The following question is considered: which of 9 films with (11-20) faces has a surface energy of 0.615 J/m², within 0.040 J/m²? The surface energy is obtained with PBEsol+D3 in SIESTA 5.4.2, one candidate after another.

The table below lists the mean nearest-neighbour distance of the candidates, as obtained in earlier calculations.

\begin{tabular}{lrrr}
\hline
candidate & crystal structure & film & mean nearest-neighbour distance (Å) \\
\hline
MgGeN2(11-20) & P3m1 & 8.0 Å & 1.8715 \\
CdO(11-20) & wurtzite & 5.4 Å & 2.1413 \\
GaInSb2(11-20) & P3m1 & 4.5 Å & 2.6680 \\
CdS(11-20) & wurtzite & 8.3 Å & 2.4710 \\
InN(11-20) & wurtzite & 9.0 Å & 2.1310 \\
CdTe(11-20) & wurtzite & 4.6 Å & 2.7509 \\
MgZnSe2(11-20) & R3m & 4.1 Å & 2.4306 \\
Zn3Te2Se(11-20) & P3m1 & 4.3 Å & 2.5027 \\
LaAuO2(11-20) & R-3m & 3.9 Å & 2.0505 \\
\hline
\end{tabular}

The choice is guided by a trend seen in earlier results for films with (11-20) faces: among them, a larger mean nearest-neighbour distance mostly goes with a lower surface energy.

The calculation is first performed for Zn3Te2Se(11-20), yielding a surface energy of 0.459 J/m².

Since the value falls short of the target, a candidate with a smaller mean nearest-neighbour distance is chosen, namely CdS(11-20) (2.4710 Å). The calculation yields 0.615 J/m².

Since this value lies within the tolerance, the crystal is identified as the one that was sought, two runs having been made in all.